Finding the thickness of a film with (110) faces that gives GaAs (zinc blende) a chosen minimum direct gap

At what thickness of a film with (110) faces does the minimum direct gap of GaAs (zinc blende) reach 0.7 eV, to within 0.1 eV? We answer this with calculations using PBE in VASP. Only the settings 4.1, 8.1, 12.2 and 16.3 Å are open to calculation, and no values in between can be tried.

The first run, at 8.1 Å, gives 1.1 eV.

This is too high, and a single run does not tell us which way to go. A second run at 4.1 Å gives 1.7 eV.

That step moved us away from the target. We therefore try 12.2 Å, on the other side, and obtain 0.9 eV.

We moved in the right direction, but too little. The next run, further on at 16.3 Å, gives 0.7 eV.

This result lies within the tolerance, which completes the search.